We seek the share of Pt replaced by Pd at which the volume per atom of Pt2SiGe (Pm) reaches 15.86 Å³ within 0.01 Å³, using calculations with PET-OMat-S in UPET 0.3.1. Runs exist for 0, 25, 62.5, 87.5 and 100 % and for no other setting.

At 0 %, the first run yields 16.07 Å³.

The value from the first run, made at an extreme setting, exceeds the target. The search therefore moves to the settings on one side, starting with 25 %, which gives 16.03 Å³.

The result moved toward the target without reaching it, so we continue to 87.5 %, which gives 15.90 Å³.

The step was in the right direction but too short. Going further, to 100 %, gives 15.85 Å³.

This lies within tolerance, so the search stops after four runs.

By interpolation, the value would be exactly 15.86 Å³ at about 97.5 %.

The table below gives every run in chronological order.

| share replaced (%) | volume per atom (Å³) |
|---|---|
| 0 | 16.07 |
| 25 | 16.03 |
| 87.5 | 15.90 |
| 100 | 15.85 |